We search 10 crystals of the NiAs type for a lattice parameter a of 3.316 Å, within 0.030 Å. Each candidate needs its own calculation. These use LDA in CP2K.

The mean atomic mass is already known for each candidate. The table lists it.

```
candidate  mean atomic mass (u)
HgSe                        140
MnAs                         65
CrSb                         87
ZrTe                        109
GaSe                         74
NiTe                         93
MgS                          28
GaAs                         72
GaN                          42
CoSi                         44
```

The choice is guided by earlier results for crystals of the NiAs type. In those, the mean atomic mass and the lattice parameter a mostly increase together. A higher mean atomic mass therefore points to a larger lattice parameter a.

The first candidate is MnAs. Its lattice parameter a comes out as 3.559 Å.

We are above the target. Next is GaN, with a lower mean atomic mass of 42 u. Its result is 2.959 Å.

Draw a straight line through the last two points. It meets the target at a mean atomic mass of about 56 u. We take CoSi, with 44 u, which gives 3.317 Å.

This crystal meets the tolerance. The search ends after three runs.